## Finding the strain along the line at right angles to a shortest lattice vector under uniaxial stress that gives TiSeS (single layer) a set maximum zone-centre phonon frequency without LO shift

Search over strain along the line at right angles to a shortest lattice vector under uniaxial stress for TiSeS (single layer): the maximum zone-centre phonon frequency without LO shift should come to 299 cm⁻¹ within 1 cm⁻¹. Calculations: GFN1-xTB, tblite. Only the settings 0, +1, +2 and +4 % are open for runs.

First run at +1 %: 304 cm⁻¹. This is too high, but one point gives no direction. Trying +4 %, which gives 297 cm⁻¹. The results at +1 % and +4 % lie on either side of the target. +2 % lies between them and gives 302 cm⁻¹. The search ends without a match. +2 % and +4 % are neighbours among the available settings, and their results bracket 299 cm⁻¹ without either falling within the tolerance. Closest is +4 %, with 297 cm⁻¹. Linear interpolation puts the target at about +3.2 %.

The runs described so far, in the order they were made:

| strain (%) | max. phonon at Γ, no LO shift (cm⁻¹) |
|---|---|
| 1 | 304 |
| 4 | 297 |
| 2 | 302 |